Among 14 crystals of space group Cm that contain tin, the task is to identify a crystal whose density equals 4.7 g/cm³ within 0.1 g/cm³. Each candidate in turn is calculated with PBE in GPAW 26.7.0.

The following table gives the mean atomic mass of each candidate, which is known beforehand.

| candidate | mean atomic mass (u) |
|---|---|
| Si3Ge8SnPb2 | 85.60 |
| Ge4SnTe4S | 95.17 |
| Na2MnSnTe4 | 91.25 |
| Ge3Sn5Pb2 | 122.58 |
| Si2Ge3Sn | 65.46 |
| Ge7Sn3C2 | 74.05 |
| Ge4SnTe5 | 104.72 |
| SiGe2Sn | 73.01 |
| Sc2Sn2Se5 | 80.24 |
| Si5SnC6 | 27.60 |
| Si8Ge3Sn | 46.77 |
| Si2SnPb5 | 151.36 |
| GeSnSb4Te8 | 121.37 |
| GeSnSb2Te5 | 119.21 |

For crystals of space group Cm that contain tin, it is known from earlier results that the mean atomic mass and the density mostly rise together: those with a higher mean atomic mass tend to have a higher density. This served as a guide in choosing.

The first calculation is made for Si2SnPb5 and gives 7.0 g/cm³. With the result too high, SiGe2Sn is chosen next for its lower mean atomic mass of 73.01 u. It gives 4.7 g/cm³. This crystal therefore meets the target of 4.7 g/cm³, and no further candidates need to be examined.